Identifying a crystal with a specified electron affinity among films that contain zinc

The aim of this search is to find which of 12 films that contain zinc has an electron affinity of 3.039 eV, within 0.040 eV. The electron affinity is calculated for one candidate at a time with PBE in SIESTA. The table below records the band gap of the candidates, taken from earlier calculations.

| candidate | crystal structure | film | band gap (eV) |
|---|---|---|---|
| MgZn3O4(010) | Cm | 4.9 Å | 2.033 |
| ZnO(10-10) | wurtzite | 8.5 Å | 1.296 |
| Ta2ZnO6(001) | C2 | 17.5 Å | 3.909 |
| Zn4CdTe5(100) | I-4m2 | 4.4 Å | 2.392 |
| Zn4TeSe3(10-10) | – | 14 Å, Te at the surface | 0.975 |
| Mg3ZnO4(010) | C2/m | 7.6 Å | 1.355 |
| MgZnCdO3(11-20) | P3m1 | 9.4 Å | 0.856 |
| Zn3Cd2Te2S3(11-20) | R3m | 4.2 Å | 2.664 |
| ZnHg2SeS2(11-20) | P3m1 | 6.2 Å | 1.513 |
| MgZnCd2Te4(010) | Cm | 11.5 Å | 1.730 |
| MgZn4S5(11-20) | R3m | 5.8 Å | 2.998 |
| ZnBeO2(110) | I-42d | 6.1 Å | 2.779 |

Earlier results for films that contain zinc show that those with a larger band gap mostly have a smaller electron affinity, and this guides the choice of candidates.

The search started from ZnBeO2(110), for which the calculated electron affinity is 3.348 eV.

Since the value exceeds the target, the next candidate was chosen with a larger band gap. This is MgZn4S5(11-20), at 2.998 eV, and the result was 3.039 eV.

The result matches the target of 3.039 eV, so this is the crystal that was looked for.